# Tuning the minimum direct gap of Sr2MgNb2PbO9 (P-3m1) by pressure

This section asks which pressure gives Sr2MgNb2PbO9 (P-3m1) a minimum direct gap of 4.91 eV, within 0.02 eV, and answers it with HSE06@PBE calculations in GPAW 26.7.0. Before these calculations, the structures were relaxed with PBE. Calculations can be done at 0, 5, 10, 15 and 20 GPa and at no other setting.

Starting at 0 GPa, the result is 4.86 eV.

A value that is too low at the outermost setting leaves a single direction open. The search therefore continues with 10 GPa and obtains 5.02 eV.

By a linear estimate from the last two runs, the target lies at about 3.1 GPa. The next run is at 5 GPa, the nearest available setting, and gives 4.94 eV.

The results for the adjacent settings 0 GPa and 5 GPa enclose 4.91 eV, yet each lies outside the tolerance. The closest result belongs to 5 GPa and amounts to 4.94 eV. Joining the two results by a straight line gives an estimate of about 3.1 GPa for the target.

All runs described in this section are collected in the following table in the order they were carried out.

```json
[
  {"pressure (GPa)": 0, "minimum direct gap (eV)": 4.86},
  {"pressure (GPa)": 10, "minimum direct gap (eV)": 5.02},
  {"pressure (GPa)": 5, "minimum direct gap (eV)": 4.94}
]
```